# Finding a crystal of a chosen ionisation energy among films that contain tellurium

Target: an ionisation energy of 5.0 eV, within 0.1 eV, among 8 films that contain tellurium. Each candidate is calculated in turn with PBE in SIESTA. The geometries used here come from an earlier relaxation with LDA.

Earlier calculations give the following values of band gap for the candidates.

```
candidate,crystal structure,film,band gap (eV)
MgCdTe2(11-20),P3m1,9.1 Å,2.40
Zn2CdHg2Te5(010),Cm,6.6 Å,1.65
Ge2SnTe2Se(11-20),P3m1,8.3 Å,0.64
Ga2GeTe(11-20),R3m,8.3 Å,0.64
ZnHgTeSe(11-20),R3m,4.2 Å,2.28
Sb4Te5Se(110),C2/m,7.1 Å,0.53
ZnTe(110),zinc blende,12.7 Å,2.18
Pt2TeSeS2(010),Cm,3.8 Å,0.47
```

Earlier results for films that contain tellurium show that those with a larger band gap mostly have a higher ionisation energy. This was used to guide the choice.

First candidate: Ga2GeTe(11-20). Result: 4.6 eV.

To bring the result up, Zn2CdHg2Te5(010) is calculated next, with a larger band gap of 1.65 eV. It gives 4.9 eV.

This crystal meets the target. The search was completed in two runs.